## HgTe (P3_221): density against biaxial strain in the (0001) plane

Problem: find the biaxial strain in the (0001) plane for which the density of HgTe (P3_221) equals 8.38 g/cm³ within a tolerance of 0.01 g/cm³. Calculations use r2SCAN in the unnamed plane-wave code. Consider only -0.5, 0, +0.5 and +1 %, since runs at any other setting are not possible here.

A first calculation at 0 % gives 8.31 g/cm³.

With the value too low, the next setting is chosen on the side indicated by the fact that stretching a crystal usually lowers its density. This is −0.5 %, and the result is 8.37 g/cm³. This lies within the tolerance, and the search ends.